**Search over strain along [0001] under uniaxial stress for a target mean nearest-neighbour distance in MgAlAu2 (P6_3/mmc)**

Calculations with EAM in LAMMPS 22 Jul 2025 were used to determine at which strain along [0001] under uniaxial stress the mean nearest-neighbour distance of MgAlAu2 (P6_3/mmc) comes to 2.718 Å, within 0.003 Å. Runs are available at -3, -2, -1 and 0 % and at no other settings, which means the setting in question can only be one of these.

The initial run is made at −2 % and gives 2.738 Å. It is known that stretching a crystal usually moves its atoms apart. With the current value too high, this pointed the search toward −3 %, and the run there gave 2.718 Å. That is close enough to 2.718 Å to fall within the tolerance, and no further runs were needed.